# The longitudinal speed of sound of crystals that contain tungsten: looking for a match

The task is to find, among 11 crystals that contain tungsten, one whose longitudinal speed of sound equals 5.59 km/s to within 0.06 km/s. Candidates are calculated one after another with SevenNet-l3i5, using SevenNet.

The following table gives the mean nearest-neighbour distance for every candidate, taken from earlier calculations.

```
candidate  structure  mean nearest-neighbour distance (Å)
HfWSiC           R3m                                 2.30
ZrVWC2           R3m                                 2.14
Ru4W            I4/m                                 2.72
AlWMo3S8         R3m                                 2.33
NbWMo2          P2/m                                 2.73
Ti2NbCo8W       Pmm2                                 2.47
WMo3            P2/m                                 2.74
NbW2C3            Cm                                 2.19
VWCN            P3m1                                 2.13
ZrHfWN3         P3m1                                 2.20
TiW3Si5           Cm                                 2.61
```

Previous results for crystals that contain tungsten reveal that the mean nearest-neighbour distance and the longitudinal speed of sound tend to move in opposite directions, those with a larger mean nearest-neighbour distance mostly having a lower longitudinal speed of sound. This helps to narrow the search.

For NbW2C3, the first crystal examined, the result is 6.43 km/s.

The last result lies above the target, which points to a crystal with a larger mean nearest-neighbour distance. Ti2NbCo8W, at 2.47 Å, produces 5.62 km/s.

That matches the target of 5.59 km/s, so this crystal is the one being looked for.